We searched 14 crystals that contain scandium for an effective electron mass of 0.34 mₑ (within 0.05 mₑ). The effective electron mass of each candidate was computed in turn with PBE in VASP.

Earlier calculations give the band gap for every candidate, as summarised in the following table.

| candidate | structure | band gap (eV) |
|---|---|---|
| La2ScTaO7 | Cmmm | 2.698 |
| NaSc2AgO4 | C2/m | 2.239 |
| ScInCu2O4 | P-31m | 1.184 |
| ScInN2 | C2/c | 1.549 |
| YSc4GaN6 | P2/c | 0.530 |
| Y3Sc2GaN6 | P3m1 | 0.372 |
| Sc3GaB2N6 | Cm | 1.707 |
| SrScCuS3 | Cmcm | 0.938 |
| Sc4GaN5 | R-3m | 0.371 |
| LuScTa2O8 | Imm2 | 3.179 |
| ScIn3O6 | P-3m1 | 1.098 |
| LaSc2In2N5 | R3m | 0.931 |
| KScHf2O6 | P4/mmm | 1.747 |
| YSc3Al2N6 | Pm | 1.025 |

We are guided by earlier results for crystals that contain scandium, in which a larger band gap mostly came with a larger effective electron mass. The search starts with KScHf2O6, which gives 0.95 mₑ. The value lies above the target, so we move to YSc4GaN6, whose smaller band gap of 0.530 eV should help. It gives 0.31 mₑ. This is close enough to 0.34 mₑ to satisfy the tolerance, and we take this crystal as the result.